Which of 10 crystals of four elements has a band gap of 0.358 eV, within 0.060 eV? Candidates are calculated one after another with PW91 in Quantum ESPRESSO. Relaxation of the crystal structures had been carried out with LDA in advance. Each candidate is listed below together with its known mean atomic mass.

| candidate | structure | mean atomic mass (u) |
|---|---|---|
| Y2Al3GaN6 | P3m1 | 34.38 |
| Sc2Al3GaN6 | P3m1 | 27.05 |
| Os2P2NCl | Pc | 81.98 |
| Mg2TiGeO6 | R3 | 26.51 |
| CuBiSeO | P4/nmm | 91.87 |
| AlIn4As2P3 | R3m | 72.90 |
| BaHfAg2Sb4 | P4mm | 127.33 |
| SiGeSe2S2 | C2 | 53.80 |
| Ga3InAs3P | Pm | 72.47 |
| BaZrAg2Sb4 | P4mm | 116.42 |

For crystals of four elements, earlier calculations indicate that the band gap is mostly smaller where the mean atomic mass is higher. Candidates are selected with this in mind. A band gap of 1.562 eV is obtained for SiGeSe2S2, the first candidate. Too high. A higher mean atomic mass is chosen next, that of CuBiSeO (91.87 u), which yields 0.387 eV. This crystal is therefore the one that was sought, and the search ends.